This section searches for the strain along [0001] under uniaxial stress that brings the uniaxial stress of Al3GaO6 (R-3) to 8.073 GPa, to within 0.900 GPa, using PBEsol calculations in VASP. For this question the available settings are -3, -1.5, +1.5 and +3 %. No other values can be computed.

The search starts at -3 %, with a result of -8.882 GPa.

Here the value is too low, and more stretching needs more tensile stress. This points to +1.5 % as the next setting, which yields 4.296 GPa.

A linear estimate from the last two results places the target near +2.8 %, so the next run is at +3 %, the closest setting. It gives 8.414 GPa.

This is close enough to the target to fall within the tolerance, and the search finishes with three runs.

The following table records each of these runs in sequence, from the first to the last.

```
strain (%)  uniaxial stress (GPa)
-3                         -8.882
1.5                         4.296
3                           8.414
```